# Reaching a chosen transverse strain in Ba2SrTi3O9 (P4/mmm) by adjusting the strain along [001] under uniaxial stress

At which strain along [001] under uniaxial stress does Ba2SrTi3O9 (P4/mmm) attain a transverse strain of -0.241 %, within 0.030 %? Rigid-ion Morse calculations in LAMMPS address this. We considered exclusively the values -1, -0.5, +0.5 and +1 %.

Initially, at -0.5 %, the value is 0.178 %. Because a crystal that is stretched in one direction usually shrinks across it, a result that is too high points to +0.5 % as the next setting. This run gives -0.174 %. Still short of the target after a step in the right direction, the search continues at +1 %, yielding -0.344 %. No setting meets the tolerance. The target of -0.241 % lies between the results for the neighbouring settings +0.5 % and +1 %, yet neither is close enough. The closest is +0.5 %, with -0.174 %. A straight line between the two results reaches the target at about +0.70 %.